Biaxial strain in the (0001) plane as a route to a target in-plane stress in Co2Ni3Si10 (R-3m)

The aim is to find the biaxial strain in the (0001) plane at which Co2Ni3Si10 (R-3m) has an in-plane stress of 2.960 GPa, within 0.300 GPa. Each run is a SevenNet-l3i5 calculation in SevenNet 0.13.0. Runs can only be done at -1.6, -0.8, +0.8 and +1.6 %.

At -0.8 %, the first value is -1.424 GPa. So far the result is too low. It is known that more stretching needs more tensile stress. This points to +0.8 % as the next setting, which gives 1.491 GPa. Drawing a straight line through the last two results puts the target near +1.61 %. The next run is at +1.6 %, the nearest setting available, and gives 3.000 GPa. This result is close enough to the target, so no further run is needed.